We calculate the elastic constant C11 of 12 crystals that contain carbon one by one with PET-OMAD-S in UPET 0.3.1 until one lands within 10 GPa of 199 GPa. We already know the formation energy of each candidate from earlier calculations, listed here.

| candidate | structure | formation energy (eV/atom) |
|---|---|---|
| Mo2SiC | P-6m2 | -0.2388 |
| Cd3Si3B2C2 | P-6m2 | 0.7332 |
| HfTa3C4 | Pm-3m | -0.7920 |
| Hf4CN2 | I-4m2 | -1.4478 |
| Ta2NbSi3C6 | P3m1 | 0.0405 |
| SiGePbC | R3m | 0.5956 |
| Si3Ge3SnC | P3m1 | 0.2026 |
| Hf2SiC | P4/mmm | -0.4113 |
| SiSn3C4 | P-43m | 0.5651 |
| ScTaInC | P6_3mc | -0.6159 |
| Ti8VAlC3N3 | P3m1 | -1.1618 |
| Ti5V2C2N5 | R3m | -1.4991 |

Earlier results show a trend within crystals that contain carbon. A higher formation energy mostly comes with a lower elastic constant C11, which points to the next candidate.

The first calculation, for Ta2NbSi3C6, returns an elastic constant C11 of 347 GPa.

The result exceeds the target. We move to a higher formation energy and take Cd3Si3B2C2 (0.7332 eV/atom), which yields 203 GPa.

That value meets the target, which identifies this crystal and ends the search.